This section determines, by calculation with r2SCAN+rVV10 in the unnamed plane-wave code, the biaxial strain in the (0001) plane that gives Sn3TeSe5 (R3) an in-plane stress of -0.9 GPa to within 0.2 GPa. At settings other than -1.5, -0.75, +0.75 and +1.5 %, no runs could be done.

The search begins at +0.75 %, where the result is 0.9 GPa. It is known that more stretching needs more tensile stress. With the current value too high, the search therefore moves to -1.5 %, where the result is -1.9 GPa. A linear estimate from the last two results places the target near -0.70 %. The run is made at -0.75 %, the closest available setting, and yields -0.9 GPa. The result therefore agrees with the target of -0.9 GPa within the tolerance, and no further run is needed.